Search among crystals of space group Pm for a crystal with a prescribed maximum zone-centre phonon frequency without LO shift

Among 16 crystals of space group Pm, we searched for one with a maximum zone-centre phonon frequency without LO shift of 531 cm⁻¹, within 10 cm⁻¹, calculating one candidate at a time with UPET at the PET-OMat-S level. The previously known mean atomic masses of the candidates are collected in the following table.

```
candidate      mean atomic mass (u)
Si5GeP8                       32.92
Ti4Nb4Si5Ge3                  57.59
Mg2ZnCdS4                     44.33
Mg2BeCd2HgSe6                 79.74
HfTi7Si7Ge                    48.92
Pd2PtWSi4                     88.01
NiRu3Si3Ge                    64.85
Zn3CdTe3S                     90.43
In5Cu3                        95.59
AlGa3BiAs3                    83.74
Ti4Ni4Si3Ge                   48.59
HfSn2N4                       67.42
CoPtSi2                       77.55
HfTi7Si8                      46.14
Mg2ZnCdSe4                    67.79
HfV3Si3Ge                     61.03
```

Among crystals of space group Pm, a higher mean atomic mass has mostly gone with a lower maximum zone-centre phonon frequency without LO shift in earlier results, and the choice of candidates is guided by this.

We began with AlGa3BiAs3, whose maximum zone-centre phonon frequency without LO shift comes out as 334 cm⁻¹. The value lies below the target, and the next candidate, Ti4Nb4Si5Ge3, has a lower mean atomic mass of 57.59 u. It yields 388 cm⁻¹. As the result is too low, Si5GeP8 was taken next because of its lower mean atomic mass, 32.92 u, and it gives 529 cm⁻¹. As this value agrees with 531 cm⁻¹ within the tolerance, this is the crystal sought, and the search ends here.